Calculations with r2SCAN+rVV10 in VASP 6.6.1 are used to determine the biaxial strain in the (0001) plane at which the in-plane stress of TiNbTeSe3 (P3m1) equals -1.277 GPa, within a tolerance of 0.300 GPa. Runs are available at -1.5, -0.75, +0.75 and +1.5 % and at no other settings.

The first run, at -1.5 %, gives -2.704 GPa. The value obtained so far is too low. Since more stretching needs more tensile stress, the next run uses +0.75 %, which gives 1.219 GPa. The last two runs suggest, by a linear estimate, a setting of about -0.68 %. The closest one available is -0.75 %, and it yields -1.318 GPa. This result lies within the tolerance of the target, and the search ends here.

All of the runs discussed so far are collected in the following table, in the order of execution.

| strain (%) | in-plane stress (GPa) |
|---|---|
| -1.5 | -2.704 |
| 0.75 | 1.219 |
| -0.75 | -1.318 |